Let's find the biaxial strain in the (10-10) plane at which the strain normal to the plane of Y2O3 (P-3m1) hits -2.16 %, within 0.20 %. We use VASP 6.6.1 with PBEsol for each run. The list of possible settings is short: -2, -1, +1 and +2 %. Nothing outside that list can be run.

First we try -2 %. The result is 2.71 %.

Here the physics tells us where to go: a crystal that is stretched in a plane usually gets thinner across it. Our value is too high, so we step to +1 % and get -1.16 %.

If we draw a straight line through the last two points, it hits the target near +1.8 %. So we run at +2 %, the closest available setting, and get -2.21 %.

That is within the tolerance of the target, so the search ends here.